The task was to find which of 15 crystals of three elements had a minimum direct gap of 3.66 eV, within 0.10 eV. The minimum direct gap was calculated with PBEsol+U in Quantum ESPRESSO for one candidate at a time. For the geometry, structures that had previously been relaxed with PBEsol were used. Before the search began, the mean atomic mass of each candidate was known. It is given below.

<table>
<tr><th>candidate</th><th>mean atomic mass (u)</th></tr>
<tr><td>MgTiO3 (R3m)</td><td>24</td></tr>
<tr><td>Cd2SeS (P3m1)</td><td>84</td></tr>
<tr><td>ZnIn2Te4 (I-4)</td><td>115</td></tr>
<tr><td>La2ZnO4 (I4/mmm)</td><td>58</td></tr>
<tr><td>CdFe2O4 (I4_1/amd)</td><td>41</td></tr>
<tr><td>HfTiO4 (I4_1md)</td><td>48</td></tr>
<tr><td>Zn2SeS (P3m1)</td><td>60</td></tr>
<tr><td>SrTiO3 (P4mm)</td><td>37</td></tr>
<tr><td>PbTiO3 (cubic perovskite)</td><td>61</td></tr>
<tr><td>TiGeO4 (P6_3)</td><td>31</td></tr>
<tr><td>Hf3SnO8 (I-42m)</td><td>65</td></tr>
<tr><td>HfTiO4 (P6_3)</td><td>48</td></tr>
<tr><td>TiSnO3 (P4mm)</td><td>43</td></tr>
<tr><td>TiSiO4 (Fmmm)</td><td>23</td></tr>
<tr><td>ZnCdTe2 (P3m1)</td><td>108</td></tr>
</table>

For crystals of three elements, earlier results had shown that a higher mean atomic mass mostly went with a smaller minimum direct gap. The next candidate was chosen with this in mind.

1. The first calculation was for La2ZnO4, and the result was 2.88 eV.
2. The value was too low. The next candidate therefore had a lower mean atomic mass: CdFe2O4, with 41 u, which gave 1.61 eV.
3. Contrary to the rule of thumb, the result for CdFe2O4 was further from the target. So the mean atomic mass was not all that counted, and I carried on with the search. Because the result was too low, the search turned to a lower mean atomic mass. TiSiO4, with a mean atomic mass of 23 u, gave 3.69 eV.

This matched the target of 3.66 eV, and the search was stopped.